## Search over biaxial strain in the (110) plane for a target minimum direct gap of Ba2ZrTiO6 (P4/mmm)

The target was a minimum direct gap of 4.51 eV for Ba2ZrTiO6 (P4/mmm), with a tolerance of 0.02 eV, and the setting to find was the biaxial strain in the (110) plane. All runs used PBE0 in VASP 6.6.1. The structures were not relaxed in these runs, as that had already been done with PBE. Runs were possible at -3, -1.5, 0, +1.5 and +3 % and at no other settings.

I started at 0 %, which gave 4.46 eV. Too low, and one point was not enough to know the direction. A second run at +3 % gave 4.25 eV. That moved away from the target, so I went to the other side, to -3 %, which gave 4.56 eV. Drawing a straight line through the last two results put the target at roughly -2.0 %, so I ran the closest available setting, -1.5 %. It gave 4.52 eV. Since that was close enough to 4.51 eV, no further runs were needed.